**Crystals that contain aluminium: matching a target Debye temperature**

Which of 12 crystals that contain aluminium has a Debye temperature of 309 K, within 10 K? Each candidate is calculated in turn. The calculations use MACE-MPA-0 in MACE 0.3.16. The table below gives the known mean atomic mass of each candidate.

| candidate | mean atomic mass (u) |
|---|---|
| Al2Mo (P6/mmm) | 49.97 |
| ScAl2GaN4 (P-42m) | 28.08 |
| TaAl2Rh (P4/mmm) | 84.46 |
| Al3NiCuRu (Amm2) | 50.71 |
| CaLaAl2O6 (Fm-3m) | 32.89 |
| Ti4AlN5 (R-3m) | 28.85 |
| Li2LaAl (Heusler) | 44.94 |
| AlCuPt (Imma) | 95.20 |
| Al2GaIn3Sb6 (P31m) | 99.89 |
| Al5CoNi (Cm) | 36.08 |
| TiAlNi4 (F-43m) | 51.60 |
| Al5CoPd3 (Imm2) | 57.01 |

Among crystals that contain aluminium, a higher mean atomic mass mostly goes with a lower Debye temperature. Earlier results show this. The choice of candidate follows from it. The search starts with Al5CoNi. The result is 374 K. Too high. The next pick is Li2LaAl, whose mean atomic mass is higher, at 44.94 u. The result is 362 K. A linear estimate from the last two results points to a mean atomic mass near 84.07 u. The closest candidate left is TaAl2Rh, with 84.46 u. Its result is 344 K. The result is too high. Next comes AlCuPt, with a higher mean atomic mass of 95.20 u. Its value is 303 K. This crystal is the one sought. The search ends.